**Data on InP (zinc blende): biaxial strain in the (110) plane and the resulting in-plane stress**

The aim is to find the biaxial strain in the (110) plane at which the in-plane stress of InP (zinc blende) reaches 1.840 GPa, to within 0.200 GPa. The in-plane stress is calculated with PBEsol in Quantum ESPRESSO. Calculations are available only at the following settings: -2, -1, +1 and +2 %.

Starting at +1 %, the result is 1.268 GPa.

Because more stretching needs more tensile stress, a value that is too low points the search towards +2 %, where the result is 2.491 GPa. Neither +1 % nor +2 %, which are neighbouring settings, gives a result within the tolerance, although the target of 1.840 GPa lies between their values. The better of the pair is +1 %, giving 1.268 GPa. Interpolating linearly, the target would be met at about +1.5 %.